**Control of strain normal to the plane in Si7Sn (Pm) by biaxial strain in the (001) plane**

We seek the biaxial strain in the (001) plane for which the calculated strain normal to the plane of Si7Sn (Pm) equals -0.615 % within 0.060 %. All runs use PBEsol in GPAW. The setting can take only the values -1, -0.5, +0.5 and +1 %, and each run uses one of these.

We begin at +0.5 %, which yields -0.319 %. The value so far is too high. Since a crystal that is stretched in a plane usually gets thinner across it, the next setting is +1 %, which gives -0.579 %. Since this value is within the tolerance, no further run is needed. In total, the search took two runs.